Target: electron affinity of 3.354 eV ± 0.100 eV among 9 films with (11-20) faces that contain sulfur. Candidates are calculated one by one with PBE in Quantum ESPRESSO. The table lists the band gap of each candidate, taken from earlier calculations.

\begin{tabular}{lrrr}
\hline
candidate & crystal structure & film & band gap (eV) \\
\hline
MgZnSeS(11-20) & P3m1 & 16.1 Å & 2.18 \\
Pb2TeS(11-20) & R-3m & 4.4 Å & 1.53 \\
Cd5Se2S3(11-20) & R3m & 8.5 Å & 1.50 \\
Ca3Se2S(11-20) & P-6m2 & 6.1 Å & 1.90 \\
La2SO2(11-20) & P-3m1 & 8.1 Å & 2.54 \\
CaBe2CS(11-20) & P3m1 & 6.9 Å & 1.95 \\
CdS(11-20) & – & 8 Å, S at the surface & 1.82 \\
Al2CS(11-20) & R-3m & 6.4 Å & 0.47 \\
Cd2HgSeS2(11-20) & P3m1 & 8.5 Å & 1.19 \\
\hline
\end{tabular}

The choice of candidates follows a trend seen earlier for films with (11-20) faces that contain sulfur. Those with a larger band gap mostly have a smaller electron affinity.

The first candidate is Cd5Se2S3(11-20). Its electron affinity comes out as 4.376 eV. The result is too high. Moving to a larger band gap, CaBe2CS(11-20) at 1.95 eV gives 1.545 eV. From the last two results on a straight line, the target lies at about 1.66 eV in band gap. The run on Pb2TeS(11-20) (1.53 eV) gives 3.320 eV. This crystal matches the target within the tolerance, which ends the search after three runs.